The task is to find, among 12 crystals with the cubic perovskite structure, a crystal with a minimum direct gap of 4.20 eV within 0.09 eV. We use PBE0@PBE in GPAW 26.7.0 and treat the candidates one by one. A relaxation with PBE precedes these calculations and fixes the crystal structures. The following table lists the mean atomic mass of each candidate, which is known beforehand.

<table>
<tr><th>candidate</th><th>mean atomic mass (u)</th></tr>
<tr><td>BaZrO3</td><td>55.3</td></tr>
<tr><td>YAlO3</td><td>32.8</td></tr>
<tr><td>SnPbO3</td><td>74.8</td></tr>
<tr><td>GeSnO3</td><td>47.9</td></tr>
<tr><td>SrZrO3</td><td>45.4</td></tr>
<tr><td>PbZrO3</td><td>69.3</td></tr>
<tr><td>KPbCl3</td><td>70.5</td></tr>
<tr><td>GeSiO3</td><td>29.7</td></tr>
<tr><td>KMgF3</td><td>24.1</td></tr>
<tr><td>HfPbO3</td><td>86.7</td></tr>
<tr><td>LaAlO3</td><td>42.8</td></tr>
<tr><td>SrHfO3</td><td>62.8</td></tr>
</table>

The choice of the next candidate follows a trend seen in earlier results for crystals with the cubic perovskite structure: a higher mean atomic mass mostly comes with a smaller minimum direct gap.

We begin with KMgF3, which gives 10.27 eV. Too high a value calls for a higher mean atomic mass. With 74.8 u, SnPbO3 fits, and its calculation yields 4.54 eV. The value lies above the target. We therefore choose HfPbO3, with a higher mean atomic mass of 86.7 u, and obtain 4.22 eV. The crystal therefore satisfies the condition, and the search stops here.